## Selecting among crystals of space group P3m1 that contain tellurium by elastic constant C11

We look among 12 crystals of space group P3m1 that contain tellurium for one with an elastic constant C11 of 57.1 GPa, to within 1.0 GPa. Each candidate is calculated separately with PBEsol in the unnamed code.

From earlier calculations, the volume per atom of each candidate is already known:

```
candidate,volume per atom (Å³)
Mg2Zn2TeS3,23.0
Mg3TeSeS,27.1
MgHgTe2,34.0
Cd2Hg2Te3Se,32.9
Zn5CdTe5S,27.4
Zn5CdTe3Se3,26.0
Pb4TeSe2S,36.1
Zn4Te2SeS,24.3
MgZn3Te2Se2,26.2
ZnHgTeSe,28.2
Cd6TeSe5,29.1
Mg4TeSe2S,26.8
```

Earlier results for crystals of space group P3m1 that contain tellurium show that those with a larger volume per atom mostly have a lower elastic constant C11. We use this to guide the choice of the next candidate.

Run 1: Zn5CdTe3Se3, giving 80.4 GPa. Too high. We move to a crystal with a larger volume per atom, namely Cd2Hg2Te3Se (32.9 Å³), which gives 61.3 GPa. A straight line through the last two results suggests a volume per atom near 34.4 Å³. MgHgTe2, at 34.0 Å³, is the nearest remaining candidate and yields 57.1 GPa. This crystal falls within the tolerance of the target, so the search ends with it.